# Screening arsenic-doped crystals for a target maximum gap near the Fermi level

Among 9 arsenic-doped crystals, we look for one with a maximum gap near the Fermi level of 3.23 eV within 0.05 eV, calculating candidates one at a time with r2SCAN+D3(BJ) in the unnamed plane-wave code.

The distance to the site's neighbours of each candidate, known from earlier calculations, is listed below.

| candidate | crystal structure | defect | mean distance to neighbours (Å) |
|---|---|---|---|
| Sb2TeSe2 | R3m | As-doped, cell of 35 atoms | 2.91 |
| Bi2Sb2Te5S | Pm | As-doped, cell of 40 atoms | 2.79 |
| Mg2InSbN4 | Pmn2_1 | As-doped, cell of 32 atoms | 1.82 |
| Bi2Te3 | R-3m | As-doped, cell of 35 atoms | 2.82 |
| Cd2SeS | P-4m2 | As-doped, cell of 32 atoms | 2.58 |
| BiSb3Te6 | P1 | As-doped, cell of 30 atoms | 3.02 |
| Cu2ZnSnS4 | I-4 | As-doped, cell of 32 atoms | 2.51 |
| Ga3Se2S | P3m1 | As-doped, cell of 36 atoms | 2.38 |
| C | P6_3/mmc | As-doped, cell of 72 atoms | 1.77 |

Earlier results for arsenic-doped crystals show that those with a larger distance to the site's neighbours mostly have a smaller maximum gap near the Fermi level, which guides the choice.

As-doped Cd2SeS comes first and gives 0.95 eV. The value falls short of the target, so As-doped C, with a smaller distance to the site's neighbours of 1.77 Å, comes next and gives 3.20 eV. It is thus the crystal sought, identified after two runs.